Search for the uniaxial strain along x at which ZrS2 (CdI2 type) reaches a given pressure

The search looks for the uniaxial strain along x that brings the pressure of ZrS2 (CdI2 type) to 1.33 GPa within 0.10 GPa, using PBEsol calculations in the unnamed plane-wave code. Runs are possible only at -3, -2.5, -2, -1.5, -1, -0.5, +0.5, +1, +1.5 and +3 %.

The first run, at +1 %, gives -0.60 GPa.

The value is too low, and stretching a crystal lowers the pressure in it. The next setting is therefore -0.5 %, with a result of 0.30 GPa.

The last two runs give a linear estimate of about -2.22 %, so the next run is at -2 %, the nearest available setting. It gives 1.29 GPa.

The target is met at -2 %, with 1.29 GPa.